Among 9 films that contain germanium, one with an electron affinity within 0.1 eV of 3.4 eV is sought. Calculations with optB88-vdW in VASP are run for one candidate at a time. The geometries come from an earlier relaxation with PBE. For each candidate, the band gap is already known from earlier calculations:

```
candidate        crystal structure              film  band gap (eV)
SiGe(110)              zinc blende   9.9 Å, H-capped           1.19
GeSnTeSe(11-20)                R3m             4.2 Å           0.99
Ge3C(11-20)                   P3m1             7.3 Å           0.19
Si3Ge(100)                    P2/m  19.2 Å, H-capped           0.80
GeSnSe2(11-20)                 R3m             8.2 Å           0.86
Si2GeC(100)                 Pmn2_1            10.0 Å           0.39
Ge2TeS(010)                     Cm             8.1 Å           0.95
BeGeAs2(11-20)                 R3m             9.7 Å           0.22
Si5Ge(11-20)                  P3m1   5.9 Å, H-capped           1.59
```

Among films that contain germanium, a larger band gap has mostly gone with a smaller electron affinity in earlier results, and the search uses this as a guide.

First in line is Ge2TeS(010), with an electron affinity of 4.2 eV. Since the value is above the target, a candidate with a larger band gap is chosen: Si5Ge(11-20), at 1.59 eV. Its result is 3.5 eV. With this result, the search has found its crystal.